Pressure as a control on the density of Na2ScBiSb (P4/nmm)

The aim is to find the pressure at which Na2ScBiSb (P4/nmm) attains a density of 4.782 g/cm³, to within 0.020 g/cm³. Calculations with PBEsol in SIESTA 5.4.2 provide the answer. Runs are available at 0, 0.5, 1, 1.5 and 2 GPa and at no other settings.

Starting at 0 GPa, we find 4.592 g/cm³.

The search now has a value that is too low. Because pressure raises the density, it turns to 1 GPa, and this run produces 4.774 g/cm³. The value now falls within the tolerance, which ends the search after two runs.